## TiPt3 (Cu3Au type): adjusting the biaxial strain in the (001) plane to set the volume per atom

The task is to find the biaxial strain in the (001) plane that gives TiPt3 (Cu3Au type) a volume per atom of 14.46 Å³ within 0.03 Å³. Each run is a PBEsol calculation in VASP. We can run the calculations at -2.4, -1.2, 0, +1.2 and +2.4 % and at no other setting.

The first run is at 0 % and gives 14.81 Å³. So far the value is too high. The next setting follows from the fact that stretching a crystal usually gives it more volume, which points to -2.4 %. Its result is 14.46 Å³. That result is within the tolerance of the target, which ends the search.